We look for the biaxial strain in the (0001) plane that gives NaLiS2 (P6_3/mmc) a volume per atom of 19.505 Å³, to within 0.090 Å³, using PBEsol in GPAW. The setup allows runs at -3, -1.5, 0, +1.5 and +3 % and at no other settings.

Starting point 0 %. Result: 19.139 Å³.

So far the value is too low, and stretching a crystal usually gives it more volume. This points to +3 % as the next setting. It gives 20.008 Å³.

We fit a straight line to the last two runs, which hits the target near +1.3 %. The run at +1.5 %, closest to that, gives 19.568 Å³.

This meets the target of 19.505 Å³, so no further runs are needed.